Matching a wanted Debye temperature within crystals that contain antimony

Using UPET 0.3.1 with PET-OMat-S, we calculate the Debye temperature of 11 crystals that contain antimony one by one until one comes to 272.4 K, within 4.0 K. For each candidate, the mean nearest-neighbour distance is known from earlier calculations and is shown below.

| candidate | mean nearest-neighbour distance (Å) |
|---|---|
| Al3In5Sb6AsP (Pm) | 2.657 |
| Pd7Sb (Fm-3m) | 2.822 |
| Al2In2SbAs3 (Pm) | 2.553 |
| In4SbAs2P (Amm2) | 2.658 |
| AlIn3SbN3 (Pm) | 2.058 |
| Al2GaInSb4 (P-42m) | 2.727 |
| ScAlSb2O6 (C2/m) | 1.970 |
| Ti2AlSb (Pmmm) | 2.831 |
| Ga4SbAs3 (P6_3mc) | 2.519 |
| SrHfSb2 (R-3m) | 3.040 |
| CaFeSbF (P4/nmm) | 2.473 |

Earlier results for crystals that contain antimony show that those with a larger mean nearest-neighbour distance mostly have a lower Debye temperature. This guides the choice of candidates.

First, In4SbAs2P: the result is 226.5 K. To raise the value, the next candidate has a smaller mean nearest-neighbour distance. This is CaFeSbF at 2.473 Å, giving 282.6 K. The straight line through the last two results reaches the target at a mean nearest-neighbour distance of about 2.507 Å. Next is Ga4SbAs3, whose mean nearest-neighbour distance of 2.519 Å is nearest, and the result is 288.4 K. Against the rule of thumb, Ga4SbAs3 took the value further from the target. The mean nearest-neighbour distance alone does not decide the outcome, and we go on. To bring the value down, the next candidate has a larger mean nearest-neighbour distance. This is Al2In2SbAs3 at 2.553 Å, giving 271.5 K. With this, the crystal that was looked for is found.